Matching a target effective hole mass among crystals that contain gallium

Question: which of 9 crystals that contain gallium reaches an effective hole mass of 0.195 mₑ, within 0.010 mₑ? Candidates are taken one by one and calculated with PBEsol+D3(BJ) in GPAW 26.7.0.

The table below collects the band gap for every candidate, as found in earlier calculations.

```
candidate,structure,band gap (eV)
Ga2Au2TeS3,C2,0.832
Al2GaIn3As3P3,Cm,0.628
LiGaO2,R-3m,3.939
Al2GaB3As3N3,P-62m,0.444
Ga2Cu2TeS3,C2,0.640
Al5GaAs3P3,P3m1,1.166
Ga2SeS,P6_3mc,1.015
GaBSbP,P3m1,0.580
Al2GaAs3,I-4m2,1.302
```

The choice is guided by a trend seen earlier for crystals that contain gallium. Those with a larger band gap mostly show a larger effective hole mass. First calculated: GaBSbP, giving 0.242 mₑ. That is above the target, so the next candidate has a smaller band gap: Al2GaB3As3N3, at 0.444 eV. It gives 0.198 mₑ. Since this lies within the tolerance, the search ends with this crystal.